Calculations with HSE06, performed in VASP, are used to locate the share of Se replaced by Te at which ZrSeS (single layer) has a band gap of 0.52 eV, within 0.03 eV. The geometries were not optimised in these calculations but taken from an earlier relaxation with PBE. Within this study, a crystal can be computed at 0, 25, 50 and 75 % only.

Starting at 25 % gives a value of 1.03 eV.

This is too high, and a single run does not show which way to go, so a second run is made at 50 %. It gives 0.53 eV.

The result falls within the tolerance, which concludes the search.